The target is an electron affinity of 4.943 eV, within 0.060 eV. The candidates are 10 films with (11-20) faces. One candidate at a time is calculated with PBEsol in GPAW. The crystal structures had been relaxed beforehand with PBE.

Each candidate has a band gap from earlier calculations. These values are collected in the table.

```
candidate        crystal structure   film  band gap (eV)
MgSnN2(11-20)                 P3m1  8.6 Å           0.19
MgZn2Te3(11-20)               P3m1  8.9 Å           1.89
BP(11-20)                 wurtzite  8.0 Å           1.03
NaYF4(11-20)                  R-3m  5.9 Å           5.88
Cd2TeS(11-20)                  R3m  4.4 Å           2.01
BaAg2S2(11-20)               P-3m1  8.8 Å           0.99
Ga2BiP(11-20)                  R3m  8.4 Å           0.66
AlGaInP3(11-20)               P3m1  4.0 Å           2.06
AlN(11-20)                wurtzite  6.3 Å           2.76
Al3SbAs2(11-20)               P3m1  8.3 Å           0.89
```

The choice of candidate follows a rule for films with (11-20) faces. In earlier results, a larger band gap mostly came with a smaller electron affinity.

For Al3SbAs2(11-20), the first candidate, the electron affinity is 4.250 eV. A result that is too low calls for a smaller band gap. The candidate MgSnN2(11-20) has 0.19 eV. It yields 4.927 eV. With this result the search is complete after two runs. This crystal is the answer.